### Finding the strain along [001] under uniaxial stress that gives NbH2 (fluorite) a target c-axis Drude plasma energy

Which strain along [001] under uniaxial stress gives NbH2 (fluorite) a c-axis Drude plasma energy of 6.224 eV, to within 0.030 eV? Runs with RPBE in VASP settle the question. Before these calculations, another method, PBEsol, relaxed the structures. Only the settings -2.4, -1.2, +1.2 and +2.4 % are available for runs.

The first run, at -1.2 %, gives 5.928 eV.

That is too low, and one run does not show which way to go, so the second run uses +2.4 %. It gives 6.237 eV.

That meets the target within the tolerance. The search ends here, after two runs.

The interpolated setting for exactly 6.224 eV is about +2.25 %.